The question here is at which pressure the mean nearest-neighbour distance of TiNbIr2O8 (Cmmm) reaches 1.9484 Å, within 0.0020 Å. Calculations with PET-OMAD-S in UPET 0.3.1 answer it. One thing to be aware of is that the setting cannot be varied freely. Runs are possible at 0, 4, 8 and 12 GPa and at no other values.

The first run, at 0 GPa, gives 1.9820 Å. The current result is too high, and pressure usually brings the atoms closer together. Putting those two together, the next setting to try was 4 GPa. It gave 1.9694 Å. From the last two runs, a linear estimate gives about 10.7 GPa. Taking the nearest available setting, 12 GPa, the result is 1.9475 Å. Since this is within the tolerance, the search is finished, with three runs in total.